A target density among crystals of space group P4/mmm that contain rhodium

The aim is to find, among 8 crystals of space group P4/mmm that contain rhodium, a crystal whose density comes to 9.625 g/cm³ within 0.200 g/cm³. The density of one candidate at a time is calculated with r2SCAN+rVV10 in the unnamed plane-wave code.

Each candidate's mean atomic mass was already known, and these values are collected below.

| candidate | mean atomic mass (u) |
|---|---|
| RhW | 143.4 |
| GaRh5P | 87.9 |
| AlRh2W | 104.2 |
| AlRh2Mo | 82.2 |
| In2Rh | 110.8 |
| Ti3Rh2Mo | 74.2 |
| TaCo2Rh | 100.4 |
| Al3NiRh2 | 57.6 |

In earlier results for crystals of space group P4/mmm that contain rhodium, a higher density mostly appears together with a higher mean atomic mass, and the search used this relation to decide which candidates to calculate. The first candidate is AlRh2W, which gives 12.549 g/cm³. Since the value lies above the target, the search moves to a lower mean atomic mass and takes Ti3Rh2Mo (74.2 u), which yields 8.269 g/cm³. Drawing a straight line through the two most recent results places the target near a mean atomic mass of 83.7 u. The nearest remaining candidate is AlRh2Mo (82.2 u), which yields 9.927 g/cm³. For this search, the expected mean atomic mass lay between 74.2 u and 82.2 u, as indicated by the results so far and by the rule used to choose candidates. Since no untried candidate has a mean atomic mass in that window, the search was ended there. The closest value came from AlRh2Mo, at 9.927 g/cm³.